For Ge4Se3S (Pmm2), a lattice parameter c of 10.98 Å is targeted, with a tolerance of 0.03 Å. The pressure is varied, and each setting is calculated with rev-vdW-DF2 in VASP 6.6.1. The calculations are available only at the following settings: 0, 1.5, 3, 4.5 and 6 GPa.

The search begins at 0 GPa, which gives 11.25 Å. The value obtained so far was too high. It is known that pressure usually shortens the lattice parameters. The next run therefore used 1.5 GPa, on the side this points to. It gave 10.99 Å. The target was 10.98 Å, and this result lies within the tolerance. The search therefore ends.